In this example we want to find the strain along [001] under uniaxial stress at which the band gap of SnSe (Cmcm) comes to 0.40 eV, within 0.01 eV. We answer this with calculations using mBJ in VASP. Before these calculations, the crystal structures had already been relaxed with a different method, r2SCAN+rVV10. Only -1, 0, +1 and +2 % are available as settings for the runs, and any answer must be chosen from among them.

The first run is made at 0 % and gives a value of 0.44 eV. So far the result is too high. With only one point we do not know which way the setting should move, so a second run at +2 % follows, giving 0.50 eV. A linear estimate from the last two runs points to roughly -1.3 %. The nearest setting we can use is -1 %, which gives 0.39 eV. The result lies within the tolerance, which means the search is finished. Reaching 0.40 eV took three runs.